**Which biaxial strain in the (10-10) plane brings CdHgS2 (P3m1) to the target mean nearest-neighbour distance?**

We want the biaxial strain in the (10-10) plane that brings the mean nearest-neighbour distance of CdHgS2 (P3m1) to 2.520 Å, allowing 0.001 Å either way. Calculations with LDA in SIESTA settle this. We can only run the calculation at 0, +0.8, +1.6 and +2.4 %.

The starting point is 0 %, with a result of 2.516 Å. The value so far is too low. Since stretching a crystal usually moves its atoms apart, the next setting to try is +1.6 %, which gave 2.524 Å. Drawing a straight line through the last two results puts the target at about +0.80 %. We run at +0.8 %, the closest setting available, and get 2.520 Å. That is inside the tolerance for a target of 2.520 Å, so we stop after three runs.